Setting the Fermi velocity of AlAgTe2 (Amm2) by varying the pressure

We search for the pressure at which the Fermi velocity of AlAgTe2 (Amm2) equals 8.989 ×10⁵ m/s within 0.010 ×10⁵ m/s, using PBE+D3(BJ) in the unnamed plane-wave code. Runs can only be done at 0, 0.5, 1 and 2 GPa. Nothing in between is available.

The first run, at 0 GPa, gives 9.097 ×10⁵ m/s.

With the first run at an extreme setting giving too high a value, there was only one way to go, and 0.5 GPa was run next, giving 9.044 ×10⁵ m/s.

From a linear estimate through the last two points, the target lies near 1.02 GPa. The closest available setting, 1 GPa, yields 8.990 ×10⁵ m/s.

This lies within the tolerance, and the search ends.